**Search over pressure for a target density of Li2AgP (P6_3/mmc)**

We look for the pressure that brings the density of Li2AgP (P6_3/mmc) to 4.200 g/cm³, to within 0.020 g/cm³, with r2SCAN calculations run in VASP 6.6.1. Runs can be done only at 0, 1.5, 3 and 4.5 GPa.

Starting point: 0 GPa, giving 4.103 g/cm³. The value so far is too low. Since pressure raises the density, the next setting is 1.5 GPa, which gives 4.205 g/cm³. That meets the target 4.200 g/cm³ within the tolerance. Search complete after two runs.